Calculations with PBEsol in the unnamed code are used to find the share of Fe replaced by Ni that gives Fe (fcc) a Poisson's ratio of 0.2871, with a tolerance of 0.0010. Runs are available at 25, 50, 75 and 100 % and at no intermediate or further settings.

Starting at 100 %, the calculated value is 0.2921.

The first run used a setting at one end of the available range, and the result was too high. Only settings on one side are therefore left, and 50 % was run next. It gave 0.2865. The result is within the tolerance, which ends the search. In total, two runs were needed.